# Crystals of space group Cmmm: a search on formation energy

There are 11 crystals of space group Cmmm to choose from. We want one whose formation energy is -2.6803 eV/atom, to within 0.1000 eV/atom. The formation energy is calculated for each candidate in turn, with SIESTA at the BLYP level.

Earlier calculations give the mean nearest-neighbour distance of each candidate. The table below lists them.

```
candidate   mean nearest-neighbour distance (Å)
Hf3SiO8                                   1.961
Ta2O5                                     1.960
ZrHfO4                                    2.122
HfVO4                                     1.992
NbMo                                      2.818
TiVO4                                     1.954
NbRe                                      2.794
Cs4HI2F                                   3.234
TiTaSi2                                   2.609
NbW                                       2.834
HfSn2Pb3O9                                2.234
```

Earlier results for crystals of space group Cmmm show a trend. Those with a larger mean nearest-neighbour distance mostly have a higher formation energy. We use this to guide the choice.

1. We start with ZrHfO4. The result is -3.6654 eV/atom.
2. This is too low. So we pick a crystal with a larger mean nearest-neighbour distance: TiTaSi2, at 2.609 Å. It gives -0.1631 eV/atom.
3. A straight line through the last two points hits the target near a mean nearest-neighbour distance of 2.259 Å. The best remaining match is HfSn2Pb3O9, at 2.234 Å. Its result is -1.7523 eV/atom.

The mean nearest-neighbour distance range left open by the search is 2.122 Å to 2.234 Å. This range follows from the results so far and the rule used to pick candidates. There are no untried candidates inside it. The search therefore ends here, after three runs. Of the crystals tried, HfSn2Pb3O9 came closest with -1.7523 eV/atom.